**Choosing the share of Mg replaced by Zn that gives MgO (rock salt) a wanted Poisson's ratio**

The task is to find the share of Mg replaced by Zn that gives MgO (rock salt) a Poisson's ratio of 0.331. The result may differ from the target by 0.007. Each run uses PBEsol in VASP. We can run calculations at the following settings only: 0, 25, 50, 75 and 100 %.

We begin with a run at 50 %. This gives 0.267.

This is too low. With one run, the right direction is unknown. The second run uses 75 %. Its result is 0.302.

A linear estimate from the last two runs puts the target near 96 %. The closest setting that can be used is 100 %. The run there gives 0.335.

This is within the tolerance of the target. The search stops here.